## A target minimum direct gap among crystals of space group P2_1/c

This search goes through 11 crystals of space group P2_1/c for a minimum direct gap of 2.2 eV, within 0.2 eV. PBE calculations in VASP 6.6.1 treat one candidate at a time. The table lists the known mean atomic mass for each candidate.

\begin{tabular}{lr}
\hline
candidate & mean atomic mass (u) \\
\hline
La2MgTiO6 & 45 \\
LaNbO4 & 49 \\
LiYO2 & 32 \\
Hg3Cl2O2 & 101 \\
MgBeSe4 & 58 \\
MgBeS4 & 27 \\
MgBeTe4 & 91 \\
CaBHO3 & 17 \\
ZrO2 & 41 \\
Mg3N2O8 & 18 \\
ZnP2 & 42 \\
\hline
\end{tabular}

For crystals of space group P2_1/c, earlier results link a higher mean atomic mass to a smaller minimum direct gap in most cases, which helps pick the next candidate.

The search starts with La2MgTiO6, which gives 3.2 eV. The result exceeds the target, so a crystal with a higher mean atomic mass follows. MgBeSe4, with 58 u, gives 1.3 eV. A linear estimate from the last two results gives a mean atomic mass of about 52 u. The closest remaining candidate is LaNbO4, with 49 u. It gives 2.2 eV. A match. Search finished after three runs.